The aim here is a volume per atom of 37.69 Å³ for Rb2S (antifluorite), accurate to 0.30 Å³, and the setting to vary is the pressure. All runs use CHGNet 0.3.0 in the chgnet package. The calculations are limited to a fixed set of settings, namely 0, 1, 2 and 3 GPa, and no values in between are available.

Starting at 0 GPa, we find 39.82 Å³.
The value so far is too high. Since pressure lowers the volume per atom, the next setting should lie on the side this indicates, and so we take 2 GPa, which gives 36.18 Å³.
The straight line through the two most recent results crosses the target close to 1.2 GPa. So we run at 1 GPa, the nearest setting, and get 37.60 Å³.
This result is within the tolerance, so the search is finished.